Target density of GaAlP2 (P3m1) via control of biaxial strain in the (0001) plane

Target: density of GaAlP2 (P3m1) equal to 3.35 g/cm³, tolerance 0.01 g/cm³. Variable: biaxial strain in the (0001) plane. Method: LDA. Program: CP2K 2026.2. Runs are available only at the following settings: -2, -1, 0, +1 and +2 %.

At −2 %, the calculated value is 3.42 g/cm³. Because stretching a crystal usually lowers its density, and the value obtained so far is too high, the search moves to −1 %. This run gives 3.37 g/cm³. The target has not yet been reached in the direction of the last step, so the setting is moved further, to 0 %. Result: 3.31 g/cm³. No available setting meets the tolerance. The target of 3.35 g/cm³ falls between the results for −1 % and 0 %, which are adjacent settings. Closest result: 3.37 g/cm³, with −1 %. A straight line between the two results gives the target at approximately −0.7 %.